The mean nearest-neighbour distance of Bi2Sb2Te3Se3 (Cm) is to be brought to 2.8929 Å, within 0.0030 Å, by choosing the pressure. PET-MAD-S 1.6+D3(BJ) calculations in UPET are used. Calculations are available only at 0, 1.5, 3 and 4.5 GPa.

The search starts at 0 GPa. This gives 2.9108 Å. The result so far was too high. Since pressure usually brings the atoms closer together, the next run used 1.5 GPa. It gave 2.8912 Å. The value is within the tolerance of the target, so the search stopped. Interpolation between the runs gives exactly 2.8929 Å at about 1.37 GPa.